A target electron affinity among films that contain aluminium

The question is which of 12 films that contain aluminium has an electron affinity of 4.243 eV, within 0.080 eV. The electron affinity is calculated one candidate at a time with PBE in VASP.

Earlier calculations give the band gap for every candidate. The following table lists them.

```
candidate,crystal structure,film,band gap (eV)
ScAlN2(110),P4/mmm,8.7 Å,1.4
Al2InP3(11-20),P3m1,8.0 Å,1.5
AlGaIn3As3N2(010),Cm,7.8 Å,0.7
TaAlO4(110),C2/m,10.9 Å,3.8
ScAlO3(001),C2/m,12.8 Å,3.8
Al2Ga3As3P2(100),Imm2,4.0 Å,1.9
ScAlMgO4(11-20),R3m,4.9 Å,3.3
Al4SbAs3(11-20),R3m,4.1 Å,1.8
AlGaIn2Sb4(11-20),R3m,11.4 Å,0.6
Al4AsP3(010),Cm,3.9 Å,2.2
AlInAsP(11-20),R3m,12.4 Å,1.1
Al3Ga2As3P2(100),Imm2,6.0 Å,0.4
```

Earlier results for films that contain aluminium show that those with a larger band gap mostly have a smaller electron affinity. This trend guides the choice of candidates.

First, Al2InP3(11-20) is calculated. The result is 4.128 eV. The result falls short of the target. So we choose AlInAsP(11-20), whose band gap is smaller at 1.1 eV. Its result is 4.020 eV. The result for AlInAsP(11-20) runs against the rule. Clearly band gap is not the only factor. We're below the target, so we pick AlGaIn3As3N2(010), whose band gap of 0.7 eV is smaller. That gives 4.285 eV. This matches the target of 4.243 eV within the tolerance. It is the crystal that was sought.